Using PBE in VASP, I searched 13 crystals of three elements for a transverse speed of sound of 4.3 km/s, within 0.1 km/s, one calculation at a time.

I started from earlier calculations, which provide the mean nearest-neighbour distance of every candidate, as listed below.

```
candidate         structure  mean nearest-neighbour distance (Å)
Li2LaCd             Heusler                               3.1206
Cs2TaCl6              Fm-3m                               2.7214
CsBaI3     cubic perovskite                               3.6747
ZrNbN2               P4/mmm                               2.2534
Mg4ZnS5                C2/m                               2.5872
Mg3ZnO4                Cmmm                               2.1216
ZnNi3C                Pm-3m                               2.0431
Si7GeC8                P3m1                               1.9012
ZnCd2Te3                 Cm                               2.7556
Zr3PtS8                R-3m                               2.4977
Sc2CdS4                 I-4                               2.4713
InAlN2                 R-3m                               2.1578
Mg2PCl                 P3m1                               2.5140
```

Earlier results for crystals of three elements show that those with a larger mean nearest-neighbour distance mostly have a lower transverse speed of sound, and I used this to guide my choice. I began with Li2LaCd and got 1.4 km/s. The result is below the target, so I picked ZrNbN2, whose mean nearest-neighbour distance is smaller at 2.2534 Å. It gives 4.3 km/s. So this is the crystal the search was meant to find.